This search looks for the strain along [100] under uniaxial stress that brings the volume per atom of Sr2HfTiO6 (P4/mmm) to 12.854 Å³ (tolerance 0.020 Å³). Calculations use CHGNet 0.3.0+D3(BJ) in the chgnet package. The available settings are limited to -3, -1.5, 0, +1.5 and +3 %, and the answer must be sought among these.

At 0 % the first run comes out at 13.020 Å³. The value so far is too high. Since stretching a crystal usually gives it more volume, the next run uses -1.5 %, which gives 12.944 Å³. The linear estimate says about -3.3 %. We ran the nearest available setting, -3 %, and got 12.864 Å³. Good enough. At -3 % the result is 12.864 Å³, so we stop here after three runs.